For LiC (Immm), the biaxial strain in the (001) plane is sought at which the minimum direct gap equals 3.24 eV within 0.01 eV. All runs use LDA in GPAW 26.7.0. Runs exist for -0.8, 0, +0.8 and +1.6 % only.

A first calculation at +0.8 % returns 3.39 eV. The result exceeds the target. To find the direction, a second run follows at +1.6 % and yields 3.47 eV.

Drawing a straight line through the two latest results puts the target near -0.70 %. At -0.8 %, the nearest setting, the result is 3.24 eV. With that, the result lies within the tolerance, and the search stops after three runs.